The pressure at which ZnGeO2 (Cmc2_1) reaches the wanted volume per atom

We looked for the pressure that brings the volume per atom of ZnGeO2 (Cmc2_1) to 11.55 Å³, with a tolerance of 0.03 Å³, using rev-vdW-DF2 in VASP. Our choice was restricted to the settings we could actually run, which were 0, 1.5, 3 and 4.5 GPa.

The run at 1.5 GPa comes out at 11.72 Å³. Since pressure lowers the volume per atom and our value was too high, it made sense to try 3 GPa next. That run gave 11.54 Å³. This is close enough to 11.55 Å³, and we are done after two runs. Interpolated from our runs, the setting for exactly 11.55 Å³ is about 2.92 GPa.